This section searches 9 crystals that contain boron for a formation energy of -0.852 eV/atom, with a tolerance of 0.020 eV/atom. The calculations use PBEsol+D3 in GPAW and proceed candidate by candidate.

The table below lists the mean nearest-neighbour distance of each candidate, as known from earlier calculations.

```
candidate	mean nearest-neighbour distance (Å)
Ga2BP3 (Cmc2_1)	2.096
GaB2PN2 (I-4m2)	1.771
GaBP2 (P3m1)	2.074
GaBP2 (Cm)	2.063
GaB3N4 (P-43m)	1.651
In2BAsP2 (Imm2)	2.176
AlBAsN (R3m)	1.786
Ga3BN4 (P-43m)	1.750
GaB5P6 (P31m)	1.990
```

In earlier results for crystals that contain boron, the mean nearest-neighbour distance and the formation energy mostly rise together, so a larger mean nearest-neighbour distance points to a higher formation energy. This rule informs the choice. We begin with Ga2BP3, which gives -0.332 eV/atom. Too high a result points to a crystal with a smaller mean nearest-neighbour distance. The choice is GaB3N4, with 1.651 Å. It yields -0.842 eV/atom. With this result the target is met within the tolerance. This crystal is the answer, and the search took two runs.